## Finding the share of Na replaced by K that gives NaH (rock salt) a target lattice parameter a

The aim is to find the share of Na replaced by K at which NaH (rock salt) has a lattice parameter a of 5.426 Å (tolerance 0.040 Å). Calculations were run with PBEsol+D3 in SIESTA. The available settings are limited to 0, 25, 50, 75 and 100 %.

The first run, at 100 %, gives 5.569 Å. The first run used a setting at one end of the available range, and its value was too high. Only settings on one side therefore remain, and the next is 50 %, which gives 5.236 Å. A straight line through the last two runs reaches the target at about 79 %. The nearest available setting is 75 %, which gives 5.412 Å. That lies close enough to 5.426 Å, and the search stops after three runs.